The task was to find which of 13 crystals that contain gallium had a shear modulus of 79 GPa, within 3 GPa. The shear modulus was calculated with SevenNet-l3i5+D3(BJ) in SevenNet 0.13.0 for one candidate at a time.

The mean nearest-neighbour distance of each candidate was already known from earlier calculations and is listed below.

\begin{tabular}{lrr}
\hline
candidate & structure & mean nearest-neighbour distance (Å) \\
\hline
AlGaAg2S4 & Aem2 & 2.2969 \\
GaInS3 & R32 & 2.4821 \\
Al3Ga5As4P4 & Cm & 2.3766 \\
Ga3InN4 & P-43m & 1.9948 \\
GaIn3Se3S & Cm & 2.5413 \\
Ga2SiO5 & Pnnm & 1.7399 \\
ScGa2InO6 & R3 & 1.9783 \\
Ga4TeSe2S & P3m1 & 2.4718 \\
GaInSe2 & R3m & 2.5619 \\
AlGaIn2O6 & P-3m1 & 1.9726 \\
AlGaBi2O6 & R3 & 2.0059 \\
CaLiGaAs2 & P3m1 & 2.5554 \\
GaInSe2 & P-6m2 & 2.5575 \\
\hline
\end{tabular}

Earlier results for crystals that contain gallium showed that those with a larger mean nearest-neighbour distance mostly had a lower shear modulus, and this guided the choice of candidates. GaInS3 was taken first, and its shear modulus came out at 21 GPa. That was too low, so a crystal with a smaller mean nearest-neighbour distance came next: AlGaIn2O6, whose mean nearest-neighbour distance was 1.9726 Å. It gave 77 GPa. This was the crystal in question, found after two runs.